Using PBE in GPAW, the ionisation energy is calculated for candidates from a set of 12 films with (110) faces, one after another, until one reaches 5.02 eV within 0.10 eV.

Values of the mean nearest-neighbour distance for the candidates are known from earlier calculations and are collected below.

```
candidate	crystal structure	film	mean nearest-neighbour distance (Å)
ZnGeAs2(110)	I-42d	8.1 Å	2.4399
InP(110)	zinc blende	10.5 Å	2.5560
Al3SbAs2(110)	–	12 Å, Sb at the surface	2.4819
SiS2(110)	I-42d	11.4 Å	2.1082
ZnGeP2(110)	I-42d	9.7 Å	2.3345
BaSrO2(110)	P4/mmm	8.2 Å	2.6021
CsI(110)	CsCl type	9.9 Å	3.9998
HfGeTe4(110)	Cmc2_1	11.5 Å	2.7419
ZnCl2(110)	I-42d	6.2 Å	2.2040
Ba2YTaO6(110)	Fm-3m	9.0 Å	2.1644
BaSe(110)	rock salt	14.1 Å	3.2219
ZnF2(110)	rutile	10.2 Å	2.0142
```

In earlier results for films with (110) faces, those with a larger mean nearest-neighbour distance mostly had a lower ionisation energy. The search relies on this trend when choosing candidates.

The search begins with Al3SbAs2(110), and the calculation gives 4.64 eV. The value falls short of the target. The next choice is ZnGeP2(110), which has a smaller mean nearest-neighbour distance of 2.3345 Å, and the calculation gives 5.35 eV. Drawing a straight line through the two most recent results points to a mean nearest-neighbour distance near 2.4030 Å. Among the crystals left, ZnGeAs2(110), at 2.4399 Å, is nearest, and its result is 4.95 eV. This is close enough to the target of 5.02 eV, and the search among the crystals ends here.